Setting the pressure to hit a target density for Ti3VSi2Ge2 (Pmmm)

I looked for the pressure at which Ti3VSi2Ge2 (Pmmm) has a density of 5.943 g/cm³, within 0.020 g/cm³. The runs used PBE in the unnamed code. We can only run it at 0, 4, 8 and 12 GPa.

First I tried 0 GPa. The result was 5.458 g/cm³. We are too low at this point. It is known that pressure raises the density. That points to 4 GPa, which gives 5.633 g/cm³. A straight line through the last two runs reaches the target at about 11.1 GPa. The nearest available setting is 12 GPa. It gave 5.932 g/cm³. This lies within the tolerance of the target. The search took three runs.